The target is a volume per atom of 22.5 Å³ for HfSeS (P3m1). A deviation of up to 0.1 Å³ is acceptable. We change the biaxial strain in the (0001) plane and calculate with PBE+D3(BJ) in VASP. Keep in mind that only a few settings are available. They are -1.5, 0, +1.5 and +3 %.

First we try 0 %. We obtain 22.9 Å³.

The current value is too high. Here the physics helps, since stretching a crystal usually gives it more volume. The next setting is therefore -1.5 %. It gives 22.3 Å³. Look at -1.5 % and 0 %. No other setting lies between them. The target of 22.5 Å³ falls between their results. But both results miss the tolerance. So the search ends with -1.5 % as the closest, at 22.3 Å³. Drawing a straight line between the two results gives about -1.0 %.